Calculations with PBE, run in CP2K 2026.2, are used to find the pressure at which TiTa2NbRu4 (Cmmm) has a volume per atom of 15.325 Å³ to within 0.050 Å³. The choice of setting is confined to 0, 4, 8 and 16 GPa.

The search starts at 0 GPa, which gives 15.700 Å³. Current value: too high. As pressure lowers the volume per atom, the search turns to 8 GPa, which returns 15.214 Å³. The results at 0 GPa and 8 GPa lie either side of the target, so 4 GPa comes next. It returns 15.447 Å³. No setting meets the target. 4 GPa and 8 GPa are neighbours, and 15.325 Å³ lies between their results, but neither is within the tolerance. The closest is 8 GPa, at 15.214 Å³. A straight line between the two reaches 15.325 Å³ at about 6.1 GPa.